Our question: which of 14 crystals of space group P2/m that contain oxygen has a minimum direct gap of 0.771 eV, within 0.090 eV? We calculate the minimum direct gap for one candidate at a time, with PBEsol in Quantum ESPRESSO.

We already know the mean atomic mass for every candidate. Here it is:

| candidate | mean atomic mass (u) |
|---|---|
| Cu7AuO4 | 58.8 |
| Hf3GeO8 | 61.3 |
| SiGe2SnO8 | 35.0 |
| HfSiSn2O8 | 47.7 |
| AlIn3Cu4O8 | 47.1 |
| Zr3SiO8 | 35.8 |
| HfCd4SiO8 | 56.0 |
| Cu7AgO4 | 51.4 |
| HfSiGe2O8 | 40.0 |
| Ti3SiO8 | 25.0 |
| Zr2HfSiO8 | 43.1 |
| GaIn3Cu4O8 | 49.8 |
| Zn2GaAgO4 | 46.5 |
| Mg4ZrSnO8 | 31.1 |

We can use a trend seen in crystals of space group P2/m that contain oxygen. Those with a higher mean atomic mass mostly have a smaller minimum direct gap.

The first candidate is Zn2GaAgO4. Its minimum direct gap comes out at 0.940 eV.

Since the value exceeds the target, the next candidate should have a higher mean atomic mass. This is Cu7AgO4, at 51.4 u, which yields 0.575 eV.

To bring the value up, the next candidate has a lower mean atomic mass: AlIn3Cu4O8 (47.1 u). The result is 0.594 eV.

After three runs, the search stops here. The results so far and the search rule point to a mean atomic mass between 46.5 u and 47.1 u. None of the untried candidates has a value in that range. The closest result was that of Zn2GaAgO4, at 0.940 eV.